The aim was a mean nearest-neighbour distance of 2.6272 Å for Ni3Ag3Sn2 (P4mm), within 0.0010 Å, by adjusting the pressure. All runs were PBEsol calculations in VASP. We can run at 0, 2, 4 and 6 GPa, but not at anything in between or beyond those.

To begin with I did a run at 6 GPa and got 2.6188 Å.

So far the value had come out too low. As pressure usually brings the atoms closer together, the sensible next step was 4 GPa, and that run gave 2.6274 Å.

That falls within the tolerance, so no further runs were needed.